## A target Debye temperature among crystals of space group I-42m

Which of 10 crystals of space group I-42m has a Debye temperature of 168.04 K, within 4.00 K? Calculations with PBEsol in the unnamed plane-wave code, one candidate at a time, can find out. The table below lists the mean nearest-neighbour distance of each candidate, taken from earlier calculations.

| candidate | mean nearest-neighbour distance (Å) |
|---|---|
| Cu2HgSiTe4 | 2.578 |
| Cu2HgSiS4 | 2.233 |
| In4SbAsP2 | 2.610 |
| Cu2HgSiSe4 | 2.376 |
| K2AlInTe4 | 2.902 |
| Ca2AlAgS4 | 2.408 |
| NaZn2AlTe4 | 2.669 |
| Zn2AlAuTe4 | 2.641 |
| GaCd2AgS4 | 2.374 |
| Cu2PS4 | 2.118 |

Previous results offer a hint for crystals of space group I-42m: where the mean nearest-neighbour distance is larger, the Debye temperature is mostly lower.

The search starts with GaCd2AgS4, which gives 238.18 K.

Since the value is above the target, NaZn2AlTe4 follows, its mean nearest-neighbour distance of 2.669 Å being larger. It returns 167.94 K.

That matches the target of 168.04 K, so this crystal is the one sought.